For KZnF3 (cubic perovskite), we look for the pressure that brings the lattice parameter a to 3.95 Å, allowing a tolerance of 0.01 Å. Each run is an r2SCAN calculation in VASP 6.6.1. We are restricted here to a fixed set of settings, namely 0, 3, 6 and 12 GPa.

We start with 0 GPa and obtain 4.05 Å. We know that pressure usually shortens the lattice parameters. With the current value too high, this points to 3 GPa as the next setting, and the run there gives 4.01 Å. If we draw a straight line through the last two results, it meets the target near 7.5 GPa. We therefore run at 6 GPa, the closest available setting, and obtain 3.97 Å. Since the last step went the right way without going far enough, we take 12 GPa, further along. It yields 3.91 Å. Since the neighbouring settings 6 GPa and 12 GPa give results on either side of the target of 3.95 Å, and both fall outside the tolerance, the search cannot succeed with the settings available. The nearer result belongs to 6 GPa, at 3.97 Å. Linear interpolation between the two suggests a setting of about 8.0 GPa.